The aim was to identify, among 11 crystals that contain silicon, a crystal whose mean nearest-neighbour distance equals 1.7388 Å to within 0.0300 Å. Calculations at the SevenNet-0 level were run with SevenNet 0.13.0 for one candidate at a time. Known values of the mean atomic mass for the candidates are listed as follows.

| candidate | structure | mean atomic mass (u) |
|---|---|---|
| LaIrSi3 | I4mm | 83.08 |
| AlNi12Si2Ge | I4/mmm | 53.76 |
| Li2BeSiO4 | C222_1 | 14.37 |
| EuPd2Si2 | I4/mmm | 84.19 |
| LaAuSi | I4_1md | 121.32 |
| HfSi | Pnma | 103.29 |
| Hf2SiPbO8 | P3m1 | 60.02 |
| SnSiO4 | P2_1 | 35.13 |
| Ce2SiSnO8 | I-4m2 | 46.25 |
| Mn5CoSi6 | Immm | 41.84 |
| CoPtRu2Si4 | Pm | 71.06 |

The selection is guided by earlier results for crystals that contain silicon, in which a higher mean atomic mass mostly went with a larger mean nearest-neighbour distance.

The search was started with Mn5CoSi6. Its mean nearest-neighbour distance was found to be 2.2872 Å.

Since the last result was too high, a candidate with a lower mean atomic mass was taken. For Li2BeSiO4 (14.37 u), 1.7221 Å was obtained.

This crystal meets the tolerance and is recorded as the result of the search, which required two runs.